Finding the biaxial strain in the (001) plane that gives VNiPt (Pmmm) a chosen volume per atom

The aim is to find the biaxial strain in the (001) plane giving VNiPt (Pmmm) a volume per atom of 12.92 Å³, accurate to 0.05 Å³. Each run is a MACE-MPA-0 calculation in MACE. The runs are restricted to -3, -1.5, 0, +1.5 and +3 %. No other settings can be used.

Starting at 0 %, the result is 13.18 Å³. As stretching a crystal usually gives it more volume, and the result so far is too high, -3 % is tried next. It yields 12.75 Å³.

A straight line through the last two runs reaches the target at about -1.8 %. The nearest available setting is -1.5 %, which gives 12.95 Å³. This is within tolerance. The answer is -1.5 %, where the value is 12.95 Å³, found after three runs.

The runs mentioned on this page are tabulated below in the sequence they were done.

| strain (%) | volume per atom (Å³) |
|---|---|
| 0 | 13.18 |
| -3 | 12.75 |
| -1.5 | 12.95 |